### The biaxial strain in the (001) plane at which RbSr3AsSe2 (P4/mmm) reaches a target volume per atom

We look for the biaxial strain in the (001) plane at which the volume per atom of RbSr3AsSe2 (P4/mmm) reaches 36.058 Å³ within 0.100 Å³, and answer this with r2SCAN calculations in VASP 6.6.1. Only the settings -3, -2, -1 and 0 % are open to calculation.

Our first run uses 0 % and returns 37.129 Å³. The value so far is too high. Since stretching a crystal usually gives it more volume, the next run moves to −1 %, which gives 36.462 Å³. Drawing a straight line through the last two results, we expect the target at about −1.6 %. The nearest setting, −2 %, yields 35.800 Å³. The target of 36.058 Å³ lies between the results for −2 % and −1 %, two neighbouring settings, but neither result falls within the tolerance. The closer of the two is −2 %, with 35.800 Å³. A straight line between both results reaches the target at about −1.6 %.

The table below lists every run described above in the order in which it was made.

| strain (%) | volume per atom (Å³) |
|---|---|
| 0 | 37.129 |
| −1 | 36.462 |
| −2 | 35.800 |